Which of 9 films with (100) faces that contain chlorine has a surface energy of 0.272 J/m², to within 0.030 J/m²? We calculate the surface energy with PBEsol in the unnamed code, one candidate at a time. The mean nearest-neighbour distance of each candidate is known from earlier calculations and is listed below.

```
candidate           crystal structure    film  mean nearest-neighbour distance (Å)
PbClF(100)                     P4/nmm  10.2 Å                                2.589
SmClO(100)                     P4/nmm   3.9 Å                                2.403
SrCl2(100)                       Pnnm  13.2 Å                                2.828
Cs3Rb3IBr2Cl3(100)               Cmm2   8.7 Å                                3.425
Sr2FeClO3(100)                 P4/nmm   5.8 Å                                2.211
CsCuBrCl2(100)                   Cmcm   7.2 Å                                2.625
SrBiClO2(100)                    Cmcm   8.5 Å                                2.382
Na3LiAgBr2Cl3(100)               Imm2   6.0 Å                                2.662
K2Na3Cl5(100)                  I4/mmm   6.3 Å                                2.828
```

The choice is guided by what earlier results show for films with (100) faces that contain chlorine, namely that a larger mean nearest-neighbour distance mostly comes with a lower surface energy.

We start with Cs3Rb3IBr2Cl3(100), whose surface energy comes out as 0.150 J/m². To bring the value up, we pick SrCl2(100), whose mean nearest-neighbour distance of 2.828 Å is smaller. This yields 0.261 J/m². This is the crystal we were looking for, and the search ends here.